This record addresses the following question: at which pressure does the lattice parameter a of HfSnSe2S2 (P3m1) reach 3.6674 Å, within 0.0030 Å? The answer is determined by calculations with PBE+D3(BJ) in VASP. Results exist for the settings 0, 1, 2 and 4 GPa only. Intermediate settings were not computed.

Starting at 0 GPa, the value obtained is 3.7020 Å. As pressure usually shortens the lattice parameters, and the value obtained so far was too high, the search continued with 1 GPa. The result was 3.6843 Å.

A linear estimate from the last two results places the target near 2.0 GPa. The closest setting, 2 GPa, gives 3.6679 Å. With this result the target of 3.6674 Å is met within the tolerance, and the search ends.